Among 8 crystals that contain tellurium, one with a maximum zone-centre phonon frequency without LO shift of 175 cm⁻¹, within 6 cm⁻¹, was sought. The maximum zone-centre phonon frequency without LO shift was calculated for one candidate at a time with LAMMPS 22 Jul 2025 at the Stillinger-Weber level. The mean atomic mass, already known for each candidate, is listed in the following table.

```
candidate    structure  mean atomic mass (u)
Zn2Cd2Te3Se        R3m                102.17
CdTe            P6_3mc                120.00
HgTe            P6_3mc                164.09
ZnTe            P6_3mc                 96.49
ZnCd2Te2Se        Imm2                104.06
Zn4TeS3           P3m1                 60.66
Cd5HgTe3S3        P3m1                103.47
CdHg5Te6          P31m                156.75
```

For crystals that contain tellurium, it was found earlier that the maximum zone-centre phonon frequency without LO shift is mostly lower where the mean atomic mass is higher. This trend is used in selecting candidates.

For CdTe, calculated first, the result was 204 cm⁻¹. Since the last result was too high, a candidate with a higher mean atomic mass was taken. For CdHg5Te6 (156.75 u), 187 cm⁻¹ was obtained. The value exceeds the target. Accordingly, HgTe, whose mean atomic mass is higher at 164.09 u, was calculated next and yielded 171 cm⁻¹. This crystal is therefore the one that was sought, and the search is ended.